## Matching a target mean nearest-neighbour distance within crystals that contain oxygen

I search 9 crystals that contain oxygen for a mean nearest-neighbour distance of 2.175 Å, within 0.010 Å, calculating each candidate in turn with PBE in SIESTA.

Below, each candidate is listed with its mean atomic mass, which I already have.

\begin{tabular}{lr}
\hline
candidate & mean atomic mass (u) \\
\hline
Mg2Zn5CdO8 (R3m) & 38.49 \\
Mg2SnO4 (Pbam) & 33.05 \\
K2ZrB2O6 (R-3m) & 26.09 \\
K2ZrMoO6 (P4/mmm) & 36.14 \\
LaGaO3 (I4/mcm) & 51.33 \\
Tl2CO (P3m1) & 109.19 \\
ZrNbPb2O6 (P4/mmm) & 69.45 \\
CsGaSO (Pmm2) & 62.67 \\
ZrTiO4 (I-4m2) & 33.85 \\
\hline
\end{tabular}

The choice follows what earlier results show for crystals that contain oxygen, namely that the mean nearest-neighbour distance tends to rise with the mean atomic mass.

1. I start with Mg2Zn5CdO8, which gives 2.007 Å.
2. Below the target. A crystal with a higher mean atomic mass comes next, CsGaSO with 62.67 u, giving 2.292 Å.
3. A linear estimate from the last two results gives a mean atomic mass of roughly 52.74 u. The closest remaining candidate is LaGaO3 (51.33 u), which yields 2.101 Å.

I did not find a suitable crystal. Based on the results and the guiding rule, the target of 2.175 Å calls for a mean atomic mass between 51.33 u and 62.67 u, and the candidates not yet computed all lie outside that range. Over three runs, the closest result was for LaGaO3, with 2.101 Å.